Task: find the pressure at which NiPdGe2 (P2_1/m) has a lattice parameter b of 3.4763 Å, within 0.0080 Å. The runs use BEEF-vdW in VASP 6.6.1. The choice of setting is limited to 0, 3, 6 and 12 GPa.

Start at 6 GPa. The result is 3.4940 Å.

The value so far is too high. We know that pressure usually shortens the lattice parameters. So the next setting is 12 GPa. It gives 3.4542 Å. The target 3.4763 Å lies between the results for 6 GPa and 12 GPa. Neither result is within the tolerance. The closest is 6 GPa, with 3.4940 Å. A straight line between the two results reaches the target at about 8.7 GPa.